We search 11 crystals of two elements for a maximum zone-centre phonon frequency without LO shift of 416 cm⁻¹, within 10 cm⁻¹. The calculations use RPBE in VASP 6.6.1. One candidate is done at a time.

Below is the volume per atom for each candidate, taken from earlier calculations.

```
candidate	structure	volume per atom (Å³)
SnO2	rutile	12.86
AlSb	zinc blende	30.98
AlIr	CsCl type	13.92
HfN	rock salt	11.85
ZrN	rock salt	12.32
SiGe3	P-3m1	23.61
HfC	rock salt	12.75
PbF2	fluorite	18.33
TiN	rock salt	9.78
TaP	rock salt	16.47
Hf2Cd	I4/mmm	22.63
```

Among crystals of two elements, earlier results link the two properties. When the volume per atom is larger, the maximum zone-centre phonon frequency without LO shift is mostly lower. The choice follows this. First candidate: PbF2, giving 235 cm⁻¹. The value falls short. The choice moves to a smaller volume per atom: HfN, at 11.85 Å³. It gives 474 cm⁻¹. From the last two results, a straight line gives a volume per atom of about 13.42 Å³. The candidate AlIr, at 13.92 Å³, is nearest. It gives 275 cm⁻¹. The last two results define a straight line. It meets the target near a volume per atom of 12.45 Å³. Closest left: ZrN, at 12.32 Å³, giving 464 cm⁻¹. By a linear estimate the target lies at a volume per atom near 12.73 Å³. Among those left, HfC is closest (12.75 Å³). Its result: 417 cm⁻¹. The tolerance is met, so this is the crystal we wanted.